This search asks which strain along [100] under uniaxial stress gives AlIn6As7 (Cm) a transverse strain of -0.55 %, within 0.05 %. The calculations are done with r2SCAN in the unnamed code. Runs can be done at -1.6, -0.8, +0.8 and +1.6 %, but not at any setting in between or beyond.

The search begins at -1.6 %, with a result of 0.55 %. So far the value is too high. Since a crystal that is stretched in one direction usually shrinks across it, the next setting to try is -0.8 %, which gives 0.27 %. A linear estimate from the last two runs points to about +1.54 %. We use +1.6 %, the nearest setting we can run, and obtain -0.53 %. That meets the target of -0.55 %. The search is complete after three runs.